Here the share of Ta replaced by Zr is varied until the density of states near the Fermi level of Ta2NbCN2 (Amm2) comes to 0.274 states/eV per atom, allowing 0.005 states/eV per atom either way. Each run is a PBEsol calculation in VASP 6.6.1. Only the following settings can be run: 0, 8.33, 12.5 and 25 %.

Starting at 0 %, the calculation gives 0.236 states/eV per atom. The first run used a setting at one end of the range, and its value came out too low. That leaves only the settings on one side, so the next run uses 8.33 %. It gives 0.266 states/eV per atom. A linear estimate based on the last two runs suggests 10.6 %. The closest setting is 12.5 %, and the calculation there gives 0.289 states/eV per atom. No setting hits the target. The target of 0.274 states/eV per atom lies between the results for 8.33 % and 12.5 %, which are neighbouring settings, but neither result is within tolerance. The closest is 8.33 %, with 0.266 states/eV per atom. A straight line between the two results reaches the target at about 9.8 %.